Finding a chosen band gap among crystals of space group R3

Which of 11 crystals of space group R3 has a band gap of 0.7 eV, within 0.1 eV? The band gap is calculated for one candidate at a time. The calculations use WC in SIESTA.

We start from known values. Earlier calculations give the volume per atom of all candidates, listed here.

\begin{tabular}{lr}
\hline
candidate & volume per atom (Å³) \\
\hline
ScGa3O6 & 10.32 \\
Li2ZnCdF6 & 11.08 \\
HfZn2GeO6 & 10.61 \\
Sc2AlInO6 & 11.15 \\
HfZn2SiO6 & 10.00 \\
HfZn2SnO6 & 11.49 \\
Zn4CdCuO6 & 12.23 \\
AlGa2InO6 & 10.20 \\
ZnCd5Se6 & 27.43 \\
ScGaBi2O6 & 12.85 \\
HfTiCd2O6 & 12.39 \\
\hline
\end{tabular}

For crystals of space group R3, earlier results link two properties. When the volume per atom is larger, the band gap is mostly smaller. The search follows this trend. The search begins with HfZn2SnO6. The band gap is 2.5 eV. This lies above the target. A larger volume per atom should help. HfTiCd2O6 is taken next, with a volume per atom of 12.39 Å³. The result is 2.2 eV. Too high. The next candidate needs a larger volume per atom. That is ScGaBi2O6, at 12.85 Å³. Its result is 2.8 eV. This step went the wrong way. ScGaBi2O6 was chosen for its volume per atom, but the result moved away. The volume per atom alone does not decide. The search continues. Since the result is above the target, I picked ZnCd5Se6, with a larger volume per atom of 27.43 Å³. Its result is 0.7 eV. The value lies within the tolerance. The crystal we wanted has been found.